We search for the pressure that brings the lattice parameter c of TaAlO4 (P-4m2) to 5.1582 Å. The tolerance is 0.0040 Å. All runs use RPBE in SIESTA 5.4.2. We can run at 0, 1.5, 3, 4.5 and 6 GPa. No other settings are possible.

The first run, at 0 GPa, gives 5.2237 Å. The current value is too high. The next setting follows from physics, because pressure usually shortens the lattice parameters. We choose 3 GPa. It yields 5.1773 Å. The last two runs, joined by a straight line, hit the target near 4.2 GPa. The closest available setting is 4.5 GPa, which gives 5.1584 Å. This result meets the target. The search stops after three runs.